The aim is to find, among 9 sheets that contain bromine, a crystal whose electron affinity is 3.7 eV, to within 0.1 eV. Candidates are calculated one after the other using HSE06@PBE in GPAW 26.7.0. Each crystal structure had first been relaxed with rev-vdW-DF2, and these calculations build on that. The table below lists the band gap of each candidate, taken from earlier calculations.

```
candidate                               form  band gap (eV)
PbBr2       turned 180°, Br over a deeper Br           3.53
MoBr2O2                         single layer           2.33
Al2InTlBr8                          2 layers           3.01
WMoBr4O4                        single layer           2.20
CdPbBr4                             2 layers           3.65
Ge2BrN                              2 layers           1.35
Sn2AsBr                         single layer           0.90
Ge2PBr                          single layer           1.73
InBr                            single layer           3.20
```

The choice here is guided by earlier results for sheets that contain bromine, where a larger band gap has mostly come with a smaller electron affinity.

First up is Sn2AsBr, with a result of 4.4 eV.

That is above the target. Next comes Ge2BrN, with a larger band gap of 1.35 eV, and it gives 4.1 eV.

The last two results, joined by a straight line, suggest a band gap of about 1.95 eV. Next is therefore Ge2PBr, at 1.73 eV, the nearest remaining candidate, giving 4.0 eV.

A linear estimate from the last two results points to a band gap of about 2.87 eV. Al2InTlBr8, at 3.01 eV, is the nearest of those left, and its result is 3.7 eV.

The result falls within the tolerance, so this crystal is the answer and no more candidates need checking.